### Screening crystals of space group Cm that contain bromine for a target effective hole mass

The question addressed here is which of 11 crystals of space group Cm that contain bromine has an effective hole mass of 1.34 mₑ, within 0.06 mₑ. The effective hole mass is calculated with r2SCAN in VASP, one candidate at a time. For each candidate, the band gap has been obtained in earlier calculations. These values are as follows.

| candidate | band gap (eV) |
|---|---|
| Ca4IBr7 | 4.51 |
| CsGeBr2Cl | 1.62 |
| Pb4IBr7 | 2.89 |
| In4Br3Cl | 1.31 |
| CsGeBrCl2 | 1.69 |
| Mg4IBr7 | 3.67 |
| Cs3P2Br7Cl2 | 1.99 |
| Cs3Mg3BrCl8 | 5.47 |
| Cd2Bi2S4IBr | 2.10 |
| Ca4I5Br3 | 4.03 |
| In4BrCl3 | 1.37 |

For crystals of space group Cm that contain bromine, earlier results indicate that the effective hole mass is mostly larger where the band gap is larger. The choice of the next candidate follows this.

The search begins with Ca4IBr7, which gives 1.68 mₑ.

With the value too high, Mg4IBr7 is chosen next for its smaller band gap of 3.67 eV. Its result is 1.15 mₑ.

A straight line through the last two results puts the target at a band gap of about 3.97 eV. Of those left, Ca4I5Br3 comes nearest (4.03 eV), and it gives 1.33 mₑ.

The result matches the target of 1.34 mₑ, so this is the crystal that was looked for.